# Finding the biaxial strain in the (010) plane that gives Zn4S3O (Cm) the wanted band gap

This page tracks a search: what biaxial strain in the (010) plane brings the band gap of Zn4S3O (Cm) to 0.868 eV, to within 0.020 eV? The calculations use PBE+D3(BJ) in VASP. Only -2.4, -1.2, 0, +1.2 and +2.4 % are available as settings for the runs.

We start at +1.2 % and get 0.661 eV.

The value is too low. With only one run we cannot tell the direction, so a second run at -1.2 % follows and gives 0.828 eV.

The last step goes the right way but not far enough, so we continue to -2.4 %. It gives 0.875 eV.

That is close enough to the target of 0.868 eV, and the search ends.

To hit 0.868 eV exactly, interpolation between the runs points to about -2.22 %.